**Finding the thickness of a film with (11-20) faces at which MgCd3Te2Se2 (P3m1) reaches a target ionisation energy**

The aim of this numerical experiment is to find the thickness of a film with (11-20) faces at which the ionisation energy of MgCd3Te2Se2 (P3m1) reaches 5.65 eV, within 0.01 eV, using PBEsol calculations in GPAW. Before these calculations, the crystal structures had been relaxed with PBE. Runs are available at 4.5, 6.8, 9 and 11.3 Å and at no other setting.

We begin at 11.3 Å, where the calculation yields 5.50 eV.

The extreme setting used in the first run produced a value that was too low, which leaves only one side of the range open. The run with 6.8 Å follows and gives 5.65 eV. With this value inside the tolerance, the search is complete after two runs.